Finding the biaxial strain in its plane at which VWTe2S2 (single layer) reaches a given film height

Calculations with PBEsol in VASP are used to find the biaxial strain in its plane that brings the film height of VWTe2S2 (single layer) to 3.297 Å, within 0.008 Å. Calculations are available only at the following settings: -1.5, 0, +1.5 and +3 %.

At 0 %, the first run yields 3.272 Å.

The value is too low. With only one run the direction is unknown, so a second run follows at +3 %, giving 3.196 Å.

A linear estimate from the last two runs points to about −1.0 %. The closest setting available is −1.5 %, which gives 3.314 Å.

The search ends without a setting that meets the target. The settings −1.5 % and 0 % are adjacent, and their results enclose 3.297 Å, yet both lie outside the tolerance. Of the two, −1.5 % comes closest with 3.314 Å. Interpolating linearly gives about −0.9 %.